# A search of crystals of three elements for a given band gap

The search covers 10 crystals of three elements for a band gap of 3.37 eV ± 0.20 eV. Each candidate is calculated separately with mBJ in VASP. Crystal structures were relaxed beforehand with PBEsol.

Mean atomic mass is already known for each candidate:

| candidate | mean atomic mass (u) |
|---|---|
| AlGa2Sb3 (Imm2) | 89 |
| GeSb2Te4 (I-4m2) | 118 |
| SiGe3O8 (R-3) | 31 |
| Ga3As2P (P3m1) | 65 |
| AlPO4 (I-4) | 20 |
| YAlN2 (P-4m2) | 36 |
| Zr3SiO8 (P2/m) | 36 |
| ZnSnO2 (Pm) | 54 |
| ZrSi2O6 (C222) | 27 |
| AlIn2Sb3 (Cm) | 104 |

The choice is guided by earlier results for crystals of three elements: where the mean atomic mass is higher, the band gap is mostly smaller.

Candidate one, AlPO4, yields 9.09 eV. The result is above target. Next is AlGa2Sb3, with a higher mean atomic mass of 89 u, giving 1.23 eV. Estimating linearly, the target corresponds to a mean atomic mass of about 70 u. Ga3As2P, at 65 u, is run next and gives 1.88 eV. To raise the value, ZnSnO2 (mean atomic mass 54 u, so lower) is tried: 1.59 eV. The rule of thumb fails for ZnSnO2: its result is further from the target. Factors besides mean atomic mass play a part. To raise the value, SiGe3O8 (mean atomic mass 31 u, so lower) is tried: 3.23 eV. This is close enough to 3.37 eV. The crystal sought has been found after five runs.